We look for the biaxial strain in the (001) plane that gives Ba2TiSnO6 (P4/mmm) a density of 6.109 g/cm³, within 0.030 g/cm³. Each run is a PET-OMat-S calculation in UPET. Runs were possible at a fixed set of settings only. These were 0, +1.5, +3 and +4.5 %.

A first calculation at 0 % gives 6.411 g/cm³.

It is known that stretching a crystal usually lowers its density. With the value too high, the search turns to +3 %. The result there is 6.158 g/cm³.

The value moved toward the target but stopped short. The next run, at +4.5 %, gives 6.032 g/cm³.

The best the search can offer is +3 %, with 6.158 g/cm³. It is not within the tolerance. The target of 6.109 g/cm³ lies between the results for the neighbouring settings +3 % and +4.5 %. On a straight line between those results, it would be reached at about +3.6 %.